Here we search for one setting. What strain along [001] under uniaxial stress brings the effective hole mass of LuYSi2O7 (C2) to 2.443 mₑ? We accept any result within 0.020 mₑ. The runs use VASP 6.6.1 with r2SCAN. We can only run the calculation at a fixed set of settings. These are -1.6, -0.8, 0, +0.8 and +1.6 %.

The first run is at 0 %. It gives 2.548 mₑ. We are too high, and one point says nothing about the slope. Next we run at -1.6 %, and get 2.360 mₑ.

Fit a straight line to the last two points. The target falls at roughly -0.89 %. So we run at -0.8 %, the nearest setting. We get 2.452 mₑ. That is within the tolerance, so the search ends.